At what biaxial strain in the (0001) plane does the strain normal to the plane of Mn5Si3 (P6_3/mcm) come to 1.044 %, within 0.200 %? To answer this, we carried out PBE calculations with SIESTA 5.4.2. Runs could be performed only at -3, -1.5, +1.5 and +3 %.

The search begins at +1.5 %, with a result of -0.799 %. Our value is too low. We know that a crystal that is stretched in a plane usually gets thinner across it, so the next setting to try is -3 %, and it yields 2.360 %. A straight line through the last two runs reaches the target at about -1.1 %. The nearest available setting is -1.5 %, which gives 1.018 %. With this, the target of 1.044 % is met within the tolerance, and the search is finished after three runs.